# Which of the crystals that contain zinc has the wanted minimum direct gap?

We search 12 crystals that contain zinc for a minimum direct gap of 2.33 eV, within 0.10 eV, calculating one candidate after another with LDA as implemented in CP2K 2026.2. We used crystal structures relaxed earlier with PBE.

Below we list the mean atomic mass, which is already available for all candidates.

```
candidate,mean atomic mass (u)
ZnSO4 (Pnma),26.9
Mg3ZnO4 (P2/m),25.3
Mg7ZnO8 (P2/m),22.7
ZnIn2Se4 (I-4),87.3
ZnCdSn2O4 (Pm),59.9
V2Zn2O7 (C2/m),31.3
Ca2ZnCdO4 (Pm),40.2
ZnS (R3m),48.7
Zn4GaInO7 (P6_3/mmc),42.9
K4ZnP2 (R-3m),40.5
MgZn2CdO4 (Pm),41.4
ZnGa2O4 (spinel),38.4
```

The choice is guided by earlier results for crystals that contain zinc: those whose mean atomic mass is higher mostly have a minimum direct gap that is smaller. The search opens with ZnIn2Se4, and its minimum direct gap is 0.75 eV. Too low, so a lower mean atomic mass is called for. The next choice is ZnCdSn2O4, at 59.9 u, and it yields 0.78 eV. That is too low, so we turn to a crystal with a lower mean atomic mass: V2Zn2O7, whose mean atomic mass is 31.3 u. It gives 2.41 eV. It therefore matches the target of 2.33 eV, and the search is complete.